The question was which of 11 crystals that contain mercury would reach a minimum direct gap of 0.300 eV, to within 0.060 eV. To answer it, the minimum direct gap was calculated for one candidate after another with HSE06, using VASP 6.6.1. For the geometry, structures that had previously been relaxed with PBEsol were used.

The known mean atomic mass of the candidates is listed in the next table.

```
candidate    structure  mean atomic mass (u)
BeHgS2            P3m1                    68
Zn3Hg2SeS4        Imm2                    80
HgPbSeS            R3m                   130
HgP2          P6_3/mmc                    88
CaZrHg2S4           Pc                    83
Cd4HgSe2S3         R3m                    90
Mg3HgF8           C2/m                    35
MgCd2Hg3Se6       P3m1                   110
CdHg3Te4         P-43m                   153
CdHgS2             R3m                    94
ZnHgSe2            R3m                   106
```

For crystals that contain mercury, earlier results had shown that a higher mean atomic mass mostly went with a smaller minimum direct gap. The next candidate was chosen with this in mind.

1. The first candidate was HgPbSeS, with a calculated minimum direct gap of 1.357 eV.
2. This was too high, so a crystal with a higher mean atomic mass was chosen next: CdHg3Te4, whose mean atomic mass was 153 u. It gave 0.335 eV.

This was the crystal that was being looked for, so the search ended.